At which biaxial strain in the (010) plane does the mean nearest-neighbour distance of ZrNiGe2 (Pmn2_1) come to 2.453 Å, to within 0.002 Å? This is answered here by PBEsol calculations using GPAW. Runs are limited to the following settings: -2, -1, 0, +1 and +2 %.

The initial run is carried out at 0 % and gives 2.477 Å. So far the value is too high. It is known that stretching a crystal usually moves its atoms apart, and the search is therefore moved to −1 %, where 2.464 Å results. The last two runs, joined by a straight line, put the target at roughly −1.8 %. The run is made at −2 %, the nearest available setting, and gives 2.452 Å. With this result inside the tolerance, the search is complete after three runs.